Finding the thickness of a film with (11-20) faces that gives MgZnSe2 (R3m) a chosen band gap

This section looks for the thickness of a film with (11-20) faces that gives MgZnSe2 (R3m) a band gap of 2.269 eV, allowing a tolerance of 0.002 eV. The calculations were carried out with PBEsol+D3(BJ) in VASP 6.6.1. Prior to the calculations reported here, each structure was relaxed with PBEsol. The calculations were limited to the settings 6.1, 8.2, 10.2 and 12.2 Å. Any answer therefore refers to one of these values rather than to a point in between.

I started at 10.2 Å, which gives 2.132 eV. This is too low, and one run does not show which way to go, so a second run was made at 12.2 Å. It gives 2.080 eV. The change was in the wrong direction, so the next setting was 8.2 Å, on the other side. The result is 2.263 eV. The last step went the right way but not far enough, so the next run was further on, at 6.1 Å. It gives 2.269 eV. This meets the target: at 6.1 Å the value is 2.269 eV, after four runs in total.